For Au4SnPbP4 (Amm2), the pressure that gives a lattice parameter c of 11.400 Å, within 0.005 Å, is sought here with r2SCAN in the unnamed code. The accessible settings are limited to 0, 1, 2 and 4 GPa, and no intermediate values can be run.

At 2 GPa, the first run gives 11.373 Å. At this stage the value is too low. Given that pressure usually shortens the lattice parameters, 1 GPa is the setting to try next, and it gives 11.402 Å.

This meets the target of 11.400 Å within the tolerance, and no further runs are needed after two runs. An interpolation between the runs places exactly 11.400 Å at about 1.07 GPa.